For IrSb3 (Im-3), the question is at which strain along [111] under uniaxial stress the transverse strain reaches -0.24 %, within 0.04 %. Calculations with r2SCAN in VASP answer it one run at a time. The calculations can only be carried out at a fixed set of settings, namely -1.6, -0.8, +0.8 and +1.6 %.

We begin at -1.6 %, which gives 0.44 %.

The value so far is too high. Since a crystal that is stretched in one direction usually shrinks across it, the next setting to try is -0.8 %, on the side this points to. It gives 0.21 %.

A linear estimate from the last two runs puts the target near +0.77 %. The nearest setting we can use is +0.8 %, and it yields -0.21 %.

This is close enough to the target of -0.24 %, so the search stops after three runs.